# Selecting from crystals that contain titanium by density of states near the Fermi level

This search looks for a crystal with a density of states near the Fermi level of 0.429 states/eV per atom, within 0.040 states/eV per atom, among 16 crystals that contain titanium. The density of states near the Fermi level is calculated with PBE in Quantum ESPRESSO 7.5, one candidate at a time.

For each candidate, the mean nearest-neighbour distance is already known from earlier calculations. The table shows these values.

```
candidate            mean nearest-neighbour distance (Å)
Ti3Sn (Cu3Au type)                                 2.946
TiTaC2 (P4/mmm)                                    2.200
TiNb (Cmmm)                                        2.835
TiCo2 (cubic Laves)                                2.491
TiNi2Au (Heusler)                                  2.609
Ti2Ni2Si3Ge (Pm)                                   2.417
Ti4Al2CN (P-3m1)                                   2.284
ZrTi4N5 (I4/mmm)                                   2.100
TiAl2Co (R-3m)                                     2.574
TiNbSi2 (Pmmm)                                     2.603
TiFeSb4 (I422)                                     2.883
TiMo (P4/mmm)                                      2.648
HfTi2N3 (I4/mmm)                                   2.107
ZrHfTiN3 (P3m1)                                    2.213
Ti2V2WC5 (R3m)                                     2.125
HfTi3WC5 (R3m)                                     2.190
```

Earlier results cover crystals that contain titanium. They show that a larger mean nearest-neighbour distance mostly comes with a higher density of states near the Fermi level. The workflow uses this to pick candidates. The search starts with TiNbSi2. The result is 0.604 states/eV per atom. Since the value is too high, the next crystal needs a smaller mean nearest-neighbour distance. TiCo2 has a mean nearest-neighbour distance of 2.491 Å. Its calculated value is 1.316 states/eV per atom. For TiCo2, the value went the wrong way. The mean nearest-neighbour distance alone does not determine the result. The search goes on. Since the value is too high, the next crystal needs a smaller mean nearest-neighbour distance. ZrTi4N5 has a mean nearest-neighbour distance of 2.100 Å. Its calculated value is 0.429 states/eV per atom. Its result matches the target of 0.429 states/eV per atom within the tolerance. This crystal is the one sought.